Calculations with PBE in the unnamed plane-wave code serve to find the share of Cd replaced by Hg that brings the density of CdS (wurtzite) to 4.57 g/cm³, to within 0.10 g/cm³. Calculations are available only at 0, 33.3, 66.7, 83.3 and 100 %, so the answer must be chosen from these settings.

The search begins at 33.3 % with a value of 5.49 g/cm³.

The value is too high so far, and the direction of change is not yet known, so 83.3 % is tried next. The result is 6.76 g/cm³.

That step moved away from the target. The search therefore turns to the other side, at 0 %, and obtains 4.61 g/cm³.

The target of 4.57 g/cm³ is thereby reached within the tolerance, after three runs in total.